Dependence of the maximum zone-centre phonon frequency without LO shift of YB2 (P6/mmm) on biaxial strain in the (0001) plane

The aim is the biaxial strain in the (0001) plane giving YB2 (P6/mmm) a maximum zone-centre phonon frequency without LO shift of 603 cm⁻¹, within 2 cm⁻¹, found by PBEsol calculations in VASP 6.6.1. Results are available solely for 0, +0.8, +1.6 and +2.4 %.

The first run, at 0 %, gives 624 cm⁻¹.

A value above the target at the outermost setting leaves settings on one side only. The next, +0.8 %, yields 603 cm⁻¹.

The target of 603 cm⁻¹ is thus met within the tolerance.